### Screening films with (11-20) faces for a crystal with a given electron affinity

Among 12 films with (11-20) faces, we look for an electron affinity of 3.805 eV, within 0.100 eV, by computing one candidate at a time with vdW-DF2 in SIESTA 5.4.2. Before computing these values, we optimize the structures with PBE. Earlier calculations provide the band gap of each candidate, listed in the following table.

```
candidate        crystal structure    film  band gap (eV)
Al5As3P2(11-20)                R3m   6.0 Å          0.583
MgSnN2(11-20)                 P3m1   5.2 Å          0.246
KCaCO3F(11-20)               P-6m2  12.9 Å          3.878
Ga2PN(11-20)                  P3m1   3.6 Å          2.174
ZnGeSeC(11-20)                 R3m   7.1 Å          0.545
Ga2SbAs(11-20)                P3m1   4.2 Å          1.482
Na3ICl2(11-20)               P-3m1   8.5 Å          3.208
K2HCl(11-20)                  R-3m   6.4 Å          3.040
MnCdTe2(11-20)                 R3m   6.9 Å          0.154
ZnGeN2(11-20)                  R3m   6.4 Å          0.698
B2PN(11-20)                    R3m   5.8 Å          1.372
LiNbO3(11-20)                  R3c   7.8 Å          2.959
```

The choice of candidates follows a trend seen in earlier results for films with (11-20) faces. In these, a larger band gap usually comes with a smaller electron affinity.

The search begins with Al5As3P2(11-20), which yields 4.857 eV. This is too high, so we turn to a crystal with a larger band gap: Ga2SbAs(11-20), with a band gap of 1.482 eV, gives 3.783 eV. The value matches the target of 3.805 eV within the tolerance, so this crystal ends the search after two runs.